**A worked example: setting the band gap of Ga2O3 (R-3c) through the biaxial strain in the (0001) plane**

Our question concerns Ga2O3 (R-3c): for which biaxial strain in the (0001) plane is its band gap equal to 3.05 eV, within a tolerance of 0.05 eV? We answer it by calculation, using CP2K with optB88-vdW. The geometry of each crystal was fixed in advance by a relaxation with PBEsol. It should be kept in mind that runs are possible at -3, -1.5, 0, +1.5 and +3 % and at no other settings.

The first run, at 0 %, gives 2.69 eV. Because the value is too low and one run gives no sense of direction, we make a second run, at +3 %. This gives 2.13 eV.

Assuming a straight line through the two most recent points, we expect the target at about -1.9 %. The run at -1.5 %, the nearest available setting, gives 2.89 eV. A straight line through the last two results reaches the target at about -2.4 %. The nearest available setting is -3 %, which gives 3.06 eV. The value agrees with the target of 3.05 eV within the tolerance, which concludes the search after four runs.

All of the calculations described above are gathered below, listed in the order in which they were made.

| strain (%) | band gap (eV) |
|---|---|
| 0 | 2.69 |
| 3 | 2.13 |
| -1.5 | 2.89 |
| -3 | 3.06 |